We require the strain along [111] under uniaxial stress that brings the volume per atom of AlRh (CsCl type) to 12.78 Å³ (tolerance 0.01 Å³). Runs were made with VASP at the LDA level. For this study, calculations are possible at -1.5, -1, -0.5 and 0 % and at no other setting.

At 0 % the result is 12.88 Å³. Because stretching a crystal usually gives it more volume, a value that is too high points towards -0.5 %. That setting is run next and yields 12.85 Å³.

On a linear estimate the target lies at roughly -1.67 %, so the next run was at -1.5 %. It gives 12.79 Å³. That lies within tolerance, and no further runs are needed.